Which of 10 crystals that contain titanium has a minimum direct gap of 2.69 eV, within 0.03 eV? The minimum direct gap is calculated for one candidate at a time. The calculations use PBE+U in Quantum ESPRESSO.

Earlier calculations give the mean nearest-neighbour distance of each candidate. The table lists them.

```
candidate         mean nearest-neighbour distance (Å)
SrTi2PbO6 (P4mm)                               2.0882
ZrTiPb2O6 (P4mm)                               2.0729
CaTi2PbO6 (I4mm)                               1.9826
MgTi2PbO6 (I4mm)                               1.9441
HfTiPb2O6 (Imm2)                               2.0647
NaTi2BiO6 (P4mm)                               1.9673
BaTiO3 (P4mm)                                  2.1196
TiSiO4 (F-43m)                                 1.6627
SrTi2PbO6 (I4mm)                               2.0505
BaTi2PbO6 (I4mm)                               2.0347
```

The choice is guided by earlier results. In crystals that contain titanium, the mean nearest-neighbour distance and the minimum direct gap mostly move in opposite directions. A larger mean nearest-neighbour distance points to a smaller minimum direct gap.

First comes ZrTiPb2O6. Its result is 2.84 eV. Too high. The next candidate needs a larger mean nearest-neighbour distance. That is BaTiO3, at 2.1196 Å. Its result is 2.52 eV. Draw a straight line through the last two results. It reaches the target near a mean nearest-neighbour distance of 2.0948 Å. The closest remaining candidate is SrTi2PbO6 (P4mm), with 2.0882 Å. Its result is 2.66 eV. This is the crystal we were looking for.